At which biaxial strain in the (010) plane does the volume per atom of KBa4Sb3O (I4/mcm) come to 35.72 Å³, within 0.05 Å³? To answer this, r2SCAN calculations are run in the unnamed code at several settings. No run can be made at settings other than -2.25, -1.5, -0.75 and 0 %.

A first run is made at 0 %. It gives 36.75 Å³. A result that is too high can be corrected with a known relation, namely that stretching a crystal usually gives it more volume. Following it, the search continues at -1.5 %, which gives 36.04 Å³. The last two results define a straight line that reaches the target at about -2.18 %. Since the closest setting available is -2.25 %, the next run uses it and gives 35.69 Å³. The search is complete after three runs, because this value is within the tolerance.